# Biaxial strain in the (0001) plane needed for a chosen volume per atom in Ta2Nb2CN3 (P3m1)

The volume per atom of Ta2Nb2CN3 (P3m1) should come to 10.93 Å³, give or take 0.01 Å³. We vary the biaxial strain in the (0001) plane and compute the volume per atom with PBE in VASP. The search is limited to 0, +0.5, +1 and +1.5 %. Runs at other settings are not possible.

Starting at 0 % yields 10.85 Å³. The value so far is too low. Since stretching a crystal usually gives it more volume, the next setting is +1 %. It gives 11.01 Å³. A straight line through the last two points gives about +0.50 %. The nearest available setting is +0.5 %. It yields 10.93 Å³. That matches 10.93 Å³ within the tolerance, and the search is done.